# Finding the pressure that gives ReWTe4 (P-6m2) a set mean nearest-neighbour distance

For ReWTe4 (P-6m2), we search for the pressure that brings the mean nearest-neighbour distance to 2.7069 Å. A result within 0.0010 Å counts as a match. The method is rev-vdW-DF2, and the program is VASP. The runs are limited to 0, 1.5, 3 and 6 GPa.

The first run is at 0 GPa. It gives 2.7197 Å. The result was too high, so the setting had to change. From physics, pressure usually brings the atoms closer together. This points to 1.5 GPa, which gave 2.7128 Å. A linear estimate from the last two runs gives about 2.8 GPa. The closest setting we have is 3 GPa. The run there gives 2.7071 Å. So the target of 2.7069 Å is met within the tolerance. It took three runs.